Among 12 crystals that contain cadmium, the goal is an effective electron mass of 0.18 mₑ, within 0.01 mₑ. Candidates are calculated individually with PBEsol using VASP.

The band gap values below come from earlier calculations, one for each candidate.

```
candidate     structure  band gap (eV)
ScAlCdO4            R3m            1.7
CdAg2SiSe4         Aem2            0.3
Al2CdTe2Se2          P1            0.4
K2CdSiS4          I-42m            1.5
Mg3CdF8            C2/m            5.2
ZnCdSeS            Pmm2            0.9
ZnCd3Te2Se2          Pm            0.4
Cd8Se7S              Pm            0.6
BeCd4Te5            R3m            0.9
Zn2Cd2SeS3         Fmm2            1.2
MgSc2Ga2CdO8         Pm            2.4
Ca3MgCdO5          Imm2            2.3
```

In crystals that contain cadmium, the band gap and effective electron mass have tended to move together in earlier results: a larger band gap mostly means a larger effective electron mass. That guides the search.

The first candidate, Ca3MgCdO5, gives 0.37 mₑ. Since the result is too high, I moved to a crystal with a smaller band gap, namely Cd8Se7S (0.6 eV), which gives 0.06 mₑ. A linear estimate based on the last two results points to a band gap of around 1.3 eV. I took Zn2Cd2SeS3, whose band gap of 1.2 eV is closest, and got 0.12 mₑ. Drawing a straight line through the last two points, the target corresponds to a band gap near 1.8 eV. The nearest remaining crystal is ScAlCdO4 (1.7 eV), which gives 0.32 mₑ. A straight line through the last two results puts the target at a band gap of about 1.3 eV. Of the remaining candidates, K2CdSiS4 is closest, at 1.5 eV, and it gives 0.29 mₑ. So the search stops here without a hit. From what we have computed and the rule we followed, the band gap of the wanted crystal should lie between 1.2 eV and 1.5 eV. None of the remaining untried candidates lies there, and the nearest value we found was 0.12 mₑ, for Zn2Cd2SeS3.